# Finding the pressure that gives W2TeSe3 (P3m1) a wanted density

The task: find the pressure at which W2TeSe3 (P3m1) has a density of 9.75 g/cm³, to within 0.06 g/cm³. Each run is a rev-vdW-DF2 calculation in VASP. Only the settings 0, 2, 4 and 8 GPa are available for runs.

At 0 GPa, the first result is 9.32 g/cm³.

The value is too low. Since pressure raises the density, the next setting to try is 4 GPa, which gives 10.00 g/cm³.

A linear estimate from the last two runs points to about 2.5 GPa, so we run at 2 GPa, the closest setting, and get 9.71 g/cm³.

9.71 g/cm³ at 2 GPa meets the target. In total we needed three runs.